Selecting among crystals that contain strontium by density

Which of 9 crystals that contain strontium has a density of 11.92 g/cm³, within 0.10 g/cm³? We answer this by calculating the density of one candidate after another with PBE in the unnamed plane-wave code. The candidates and their known mean atomic mass are as follows.

| candidate | structure | mean atomic mass (u) |
|---|---|---|
| SrTe | CsCl type | 107.61 |
| SrCdCl4 | P4/mmm | 56.97 |
| NaSrBr3 | cubic perovskite | 70.06 |
| Sr2SnB6 | Fm-3m | 39.87 |
| SrRe6 | Im-3m | 172.13 |
| Na2Sr | I4/mmm | 44.53 |
| Sr2B3 | Cmmm | 41.53 |
| SrHf | zinc blende | 133.06 |
| Na4SrCaSi2 | P-4m2 | 34.48 |

Earlier results for crystals that contain strontium show that those with a higher mean atomic mass mostly have a higher density. This guides the choice of candidates. For SrCdCl4, the first candidate, the density comes out as 3.58 g/cm³. The value is too low. We therefore turn to SrRe6, whose mean atomic mass is higher at 172.13 u, and obtain 11.98 g/cm³. This matches the target of 11.92 g/cm³, so the search ends with this crystal.